Calculations with PBE in the unnamed code are made one candidate at a time to find which of 15 films that contain chromium has a maximum atomic spin moment of 2.053 μB, within 0.050 μB. For each candidate, the mean nearest-neighbour distance from previous calculations is given in the table below.

\begin{tabular}{lrrr}
\hline
candidate & crystal structure & film & mean nearest-neighbour distance (Å) \\
\hline
CrNiTeSe(11-20) & – & 8 Å, Se at the surface & 2.51 \\
CrAgTe2(11-20) & R3m & 8.2 Å & 2.68 \\
CrCo2Si(110) & Heusler & 4.0 Å & 2.37 \\
Cr2Fe3Sb10(001) & – & 8 Å, Cr at the surface & 2.57 \\
NaCr2S4(110) & P2/m & 14.9 Å & 2.40 \\
MnCr2Te6(001) & – & 8 Å, Cr at the surface & 2.63 \\
MnCrAlSb(001) & P2\_1 & 5.0 Å & 2.63 \\
Cr2Ni5Mo3Si5(110) & – & 10 Å, Cr at the surface & 2.35 \\
CrAs(010) & Pnma & 3.6 Å & 2.44 \\
NbCrP(001) & Pnma & 3.7 Å & 2.40 \\
Cr3Te4(001) & C2/m & 18.4 Å & 2.70 \\
ZrHfCrN3(110) & I4mm & 6.7 Å & 2.13 \\
Li2CrO3(010) & Cc & 12.7 Å & 1.86 \\
CrSb2(010) & Pnnm & 13.8 Å & 2.73 \\
CrSb(10-10) & NiAs type & 10.4 Å & 2.73 \\
\hline
\end{tabular}

As a guide, earlier data on films that contain chromium show that the maximum atomic spin moment is mostly larger for those whose mean nearest-neighbour distance is larger. Candidate 1 is CrSb2(010), and the result is 3.283 μB. The value lies above the target, so CrCo2Si(110), whose mean nearest-neighbour distance is smaller at 2.37 Å, is calculated next. It gives 2.337 μB. From a straight line through the last two results, the target corresponds to a mean nearest-neighbour distance of about 2.26 Å. The nearest candidate left is Cr2Ni5Mo3Si5(110), with 2.35 Å. It gives 3.279 μB. For Cr2Ni5Mo3Si5(110), the result departed from the target, in contrast to the expected trend. This shows that the mean nearest-neighbour distance alone does not decide the result. The search continues. With the result too high, the search turns to a smaller mean nearest-neighbour distance. Li2CrO3(010), with 1.86 Å, gives 2.047 μB. This matches the target within the tolerance, so this crystal is the one sought.